# Searching among crystals of space group P4/mmm for a prescribed volume per atom

Calculations with VASP, using PBE, are performed candidate by candidate in order to find which of 12 crystals of space group P4/mmm has a volume per atom of 25.6 Å³, within 0.9 Å³. The following table lists the known mean atomic mass of all candidates.

```json
[
  {"candidate": "Pb4Te3Se", "mean atomic mass (u)": 161.3},
  {"candidate": "CdBr3", "mean atomic mass (u)": 88.0},
  {"candidate": "CsRe3", "mean atomic mass (u)": 172.9},
  {"candidate": "LuHfO", "mean atomic mass (u)": 123.2},
  {"candidate": "Ag3Sb2", "mean atomic mass (u)": 113.4},
  {"candidate": "YTe2F", "mean atomic mass (u)": 90.8},
  {"candidate": "LiHgS", "mean atomic mass (u)": 79.9},
  {"candidate": "CaLuH5", "mean atomic mass (u)": 31.4},
  {"candidate": "Sc4SiN", "mean atomic mass (u)": 37.0},
  {"candidate": "BePd3O4", "mean atomic mass (u)": 49.0},
  {"candidate": "Si3F", "mean atomic mass (u)": 25.8},
  {"candidate": "Ta3AlN4", "mean atomic mass (u)": 78.2}
]
```

Which candidate to try is decided with reference to crystals of space group P4/mmm, for which earlier work shows that a higher mean atomic mass is mostly accompanied by a larger volume per atom.

Starting with LiHgS, one obtains a volume per atom of 22.7 Å³. As the result falls short of the target, the next candidate should have a higher mean atomic mass. YTe2F, with 90.8 u, yields 39.1 Å³. This is too high, so a crystal with a lower mean atomic mass is taken next: CdBr3, whose mean atomic mass is 88.0 u. It gives 31.6 Å³. The results so far, read alongside the rule that has steered the search, suggest that the desired crystal should have a mean atomic mass between 79.9 u and 88.0 u. No untried candidate lies in this interval, so the search ends here after three runs, the closest result having been 22.7 Å³, for LiHgS.